Finding the strain along [100] under uniaxial stress that gives AlGaO3 (P2_1) the desired volume per atom

Calculations with PBE in SIESTA were used to determine at which strain along [100] under uniaxial stress the volume per atom of AlGaO3 (P2_1) comes to 14.21 Å³, within 0.01 Å³. Runs are available at -0.75, 0, +0.75 and +1.5 % and at no other settings, which means the setting in question can only be one of these.

Starting at +1.5 %, the calculation gives 14.27 Å³.

It is known that stretching a crystal usually gives it more volume. With the current value too high, this pointed the search toward +0.75 %, and the run there gave 14.21 Å³. That is close enough to 14.21 Å³ to fall within the tolerance, and no further runs were needed.